The search covers 13 crystals of space group P3m1 that contain sulfur. Goal: a band gap of 0.41 eV, within 0.08 eV. Each candidate is run separately with r2SCAN in VASP 6.6.1. Before these calculations, all structures had been relaxed with PBE. Candidates with their known mean atomic mass:

```
candidate  mean atomic mass (u)
Cd2PbSeS2                  95.9
Cd6SeS5                    76.1
Zn6SeS5                    52.6
PtTeS                     118.2
K2Pb2CS                    89.4
Ta2CuAgS4                  82.7
Cd2TeS                     96.1
ZnCd5SeS5                  72.2
LiGaTeS                    59.1
Hg6SeS5                   120.2
Mg8SeS7                    31.1
HgSbS2                     96.6
SnPb2SeS2                 112.7
```

Earlier results for crystals of space group P3m1 that contain sulfur show that a higher mean atomic mass mostly goes with a smaller band gap. This guides the choice.

To begin, Cd2PbSeS2 was calculated. It gives 1.55 eV. Too high. A crystal with a higher mean atomic mass comes next: Hg6SeS5, at 120.2 u. It gives 0.00 eV. The last two points suggest, on a straight line, a mean atomic mass of about 113.8 u. With 112.7 u, SnPb2SeS2 is the closest remaining choice, giving 0.36 eV. That matches 0.41 eV within the tolerance, so this is the crystal.